This section describes a search for the biaxial strain in the (001) plane at which the calculated density of Mg3TeC (Pm-3m) equals 3.93 g/cm³ within 0.01 g/cm³. All runs used PET-OMat-S as implemented in UPET. Runs are available at -1.6, -0.8, 0, +0.8 and +1.6 % and at no other settings.

The first run, at 0 %, gives 3.89 g/cm³. Because stretching a crystal usually lowers its density, a result that is too low points towards -0.8 %. The calculation at that setting gives 3.93 g/cm³. As this falls within the tolerance, the search stops, having taken two runs in total.